For Bi2Se2S (R-3m), we search for the share of Bi replaced by Sb that yields a density of 5.686 g/cm³ within 0.080 g/cm³, running rVV10 calculations in the unnamed code. Runs are available at 0, 25, 50, 75 and 100 % and at no other settings.

Starting at 50 %, we find 6.178 g/cm³. This is too high, and a single run does not show which way to go, so a second run follows at 75 %. It gives 5.737 g/cm³. This is within the tolerance of the target value, so the search ends.